Which biaxial strain in the (0001) plane brings the minimum direct gap of InCuO2 (P6_3/mmc) to 0.587 eV, within 0.005 eV? PBE calculations in VASP are made at several settings to find out. Runs are available only at 0, +1.2, +2.4 and +3.6 %.

Starting at +2.4 % gives a value of 0.525 eV. The value is below the target. To find the direction, a second run is made at +1.2 %, giving 0.558 eV. By a straight line through the two latest values, the target lies at about +0.1 %. At 0 %, the nearest setting, the result is 0.586 eV. The value is close enough to the target, so no further run is needed. The search took three runs.